## Which of the crystals of two elements has the wanted longitudinal speed of sound

Out of 12 crystals of two elements, I wanted one whose longitudinal speed of sound came to 4.098 km/s within 0.300 km/s. I ran PET-OMAD-S calculations in UPET 0.3.1, one candidate after another.

Each candidate's mean atomic mass was known in advance and is given here.

| candidate | mean atomic mass (u) |
|---|---|
| GaP (R-3m) | 50.35 |
| Zn3In2 (R-3m) | 85.16 |
| Hf2Ge (I4/mcm) | 143.20 |
| WB (I4_1/amd) | 97.33 |
| Al2Os (I4/mmm) | 81.40 |
| HfAu (P4/nmm) | 187.73 |
| SrSi2 (CdI2 type) | 47.93 |
| NbC (WC type) | 52.46 |
| Al2O3 (R-3c) | 20.39 |
| SiC3 (P-4m2) | 16.03 |
| Hf2Si (I4/mcm) | 128.35 |
| BaS3 (P-42_1m) | 58.38 |

Earlier results for crystals of two elements showed that those with a higher mean atomic mass mostly had a lower longitudinal speed of sound, so I used that to guide the choice.

First I calculated Al2Os. Its longitudinal speed of sound was 5.926 km/s. That was too high, so I took a crystal with a higher mean atomic mass next: WB, with a mean atomic mass of 97.33 u. It gave 5.932 km/s. The step to WB led away from the target, against expectation, so the mean atomic mass did not tell the whole story. The search continued. Since the value was too high, I went for Hf2Si, with a higher mean atomic mass of 128.35 u. It came out at 4.418 km/s. From a linear estimate based on the last two results, the target corresponded to a mean atomic mass of roughly 134.91 u. The closest remaining candidate was Hf2Ge, at 143.20 u, which gave 4.160 km/s. Since that was close enough to 4.098 km/s, this crystal was the one sought.